### Finding the biaxial strain in the (0001) plane that gives ZnCd5S6 (P3m1) the wanted mean nearest-neighbour distance

The goal is a mean nearest-neighbour distance of 2.4721 Å for ZnCd5S6 (P3m1), within 0.0009 Å. We vary the biaxial strain in the (0001) plane and calculate each setting with PBEsol in the unnamed plane-wave code. We pick the answer from -1, -0.5, 0, +0.5 and +1 %, because those are the only settings we can run.

Our first run uses 0 % and returns 2.4694 Å.

So far the result is too low. We know that stretching a crystal usually moves its atoms apart, so the next run uses +0.5 % and gives 2.4737 Å. No setting reaches 2.4721 Å within the tolerance. The target lies between the results for 0 % and +0.5 %, but neither comes close enough. The closest is +0.5 %, with 2.4737 Å. A straight line between the two results reaches 2.4721 Å at about +0.31 %.